Selecting among crystals of space group Cmcm that contain germanium a crystal with a prescribed volume per atom

Using PBE+U in VASP 6.6.1, the volume per atom is calculated for one candidate after another, in order to find which of 12 crystals of space group Cmcm that contain germanium reaches 20.7 Å³ within 0.5 Å³.

The following table gives the mean atomic mass of all candidates, as known beforehand.

```
candidate,mean atomic mass (u)
EuGa2Ge4,83.13
CaEuZn3Ge6,74.91
Gd5SiGe2,119.95
GdFe6SiGe5,67.97
Gd2Ru4Ge5,98.36
EuFe6Si2Ge4,64.13
LiVGeO4,27.79
EuSi2Ge4,71.24
VCuGeO4,35.87
Gd3Os2Ge3,133.76
Eu2Ag2Ge3,105.36
GdFe6Ge6,71.39
```

Earlier results for crystals of space group Cmcm that contain germanium show that those with a higher mean atomic mass mostly have a larger volume per atom. This guides the choice of candidates.

For LiVGeO4, the first candidate, the calculation gives 10.8 Å³.

To raise the result, the search moves to a higher mean atomic mass: EuGa2Ge4, with 83.13 u, gives 22.9 Å³.

The last two results suggest, by a linear estimate, a mean atomic mass of about 73.07 u. GdFe6Ge6 is closest among those left, at 71.39 u. It yields 14.3 Å³.

A straight line through the last two results puts the target at a mean atomic mass of about 80.13 u. Of the crystals left, CaEuZn3Ge6 comes nearest, with 74.91 u. It gives 20.5 Å³.

This crystal is therefore the one sought, and the search ends.